Target: an electronic permittivity of 3.419, within 0.200, among 15 crystals that contain sodium. Each candidate is calculated in turn with LDA in VASP. Known values of the minimum direct gap, from earlier calculations, are as follows.

```
candidate,structure,minimum direct gap (eV)
Na2CdSe2O6,R-3m,3.9
NaI,CsCl type,2.4
Na3ClO,Pm-3m,2.2
NaICl2,R-3m,2.2
Cs2NaYF6,Fm-3m,7.4
NaLi3S2,Fd-3m,3.2
KNaTe,P4/nmm,2.0
Na3PS4,P-42_1c,2.0
KNaH2,P4/mmm,2.4
KNaH4N2,Pm,1.9
NaZnCO3F,P-6m2,2.1
NaTaO2,P6_3/mmc,1.5
Na3ICl2,P-6m2,2.3
NaLi2As,Heusler,1.8
NaBiF4,R-3m,4.4
```

Guided by earlier results for crystals that contain sodium, where a larger minimum direct gap mostly came with a lower electronic permittivity, the search picks candidates accordingly.

NaLi2As was calculated first and gives 7.755.

Too high. Moving to a larger minimum direct gap, the next candidate is Cs2NaYF6 (7.4 eV), which gives 2.436.

With the result too low, the search moves to NaBiF4, whose minimum direct gap is 4.4 eV, a smaller value. It yields 2.838.

Too low. Moving to a smaller minimum direct gap, the next candidate is Na2CdSe2O6 (3.9 eV), which gives 3.333.

Target of 3.419 met. This crystal is the one the search was after.